A volume per atom of 27.450 Å³, within 0.600 Å³, is wanted from one of 13 crystals of space group C2. Calculations with PET-MAD-S 1.6 in UPET test the candidates one after another. The mean atomic mass of every candidate is known in advance. It is listed below.

```json
[
  {"candidate": "Nb3WSi2", "mean atomic mass (u)": 86},
  {"candidate": "Al2In2Se3S3", "mean atomic mass (u)": 62},
  {"candidate": "Al2In2Se5S", "mean atomic mass (u)": 71},
  {"candidate": "ZrSi2O6", "mean atomic mass (u)": 27},
  {"candidate": "Nb4AsN3", "mean atomic mass (u)": 61},
  {"candidate": "YScSi2O7", "mean atomic mass (u)": 27},
  {"candidate": "Ga2In4Sb3As2P", "mean atomic mass (u)": 95},
  {"candidate": "Na3LiNb4O12", "mean atomic mass (u)": 32},
  {"candidate": "ZnGa4CdSe8", "mean atomic mass (u)": 78},
  {"candidate": "Ta2Nb2AsP3", "mean atomic mass (u)": 89},
  {"candidate": "Si3Ge5Sn2", "mean atomic mass (u)": 68},
  {"candidate": "In2Cu2Te3S", "mean atomic mass (u)": 96},
  {"candidate": "W2MoSi5Ge", "mean atomic mass (u)": 75}
]
```

For crystals of space group C2, earlier results show that a higher mean atomic mass mostly goes with a larger volume per atom. This guides the choice. The first calculation, for Nb3WSi2, gives a volume per atom of 15.761 Å³. The value is too low. Next comes In2Cu2Te3S, whose mean atomic mass is higher, at 96 u. It gives 27.729 Å³. This is the crystal we looked for.